The task is to find, among 13 crystals that contain manganese, one with a Fermi velocity of 5.66 ×10⁵ m/s, within 0.10 ×10⁵ m/s. Candidates are calculated one by one with PBE in the unnamed plane-wave code.

Earlier calculations give the mean nearest-neighbour distance for each candidate. The values are listed below.

```
candidate  structure  mean nearest-neighbour distance (Å)
MnCo2Sb      Heusler                                 2.61
MnPd2Ge      Heusler                                 2.69
MnRu3           Cmmm                                 2.57
MnGaNi2      Heusler                                 2.51
V2MnFe        P4/mmm                                 2.48
MnAs       NiAs type                                 2.52
MnAl2Ni       P4/mmm                                 2.53
TiMnAsP         P3m1                                 2.45
MnCoRu2         Imm2                                 2.47
MnS        NiAs type                                 2.53
Mn2FeCo        F-43m                                 2.46
MnInNi2      Heusler                                 2.62
MnGaCo2      Heusler                                 2.48
```

For crystals that contain manganese, mean nearest-neighbour distance and Fermi velocity mostly rise together in earlier results. A larger mean nearest-neighbour distance thus points to a higher Fermi velocity. This rule is limited to crystals that contain manganese. The search begins with MnAl2Ni. The result is 4.37 ×10⁵ m/s. Below target. We move to a larger mean nearest-neighbour distance and calculate MnCo2Sb, at 2.61 Å. This gives 5.50 ×10⁵ m/s. By a linear estimate, the target corresponds to a mean nearest-neighbour distance of about 2.62 Å. Among those left, MnInNi2 (2.62 Å) is closest. The calculation gives 4.61 ×10⁵ m/s. The result for MnInNi2 moved away from the target, against the rule of thumb. So the mean nearest-neighbour distance is not all that counts. The search continues. Since the result is too low, the next choice is MnPd2Ge, with a larger mean nearest-neighbour distance of 2.69 Å. The calculation gives 5.62 ×10⁵ m/s. Its result lies within the tolerance of the target value, 5.66 ×10⁵ m/s. This crystal is the one sought.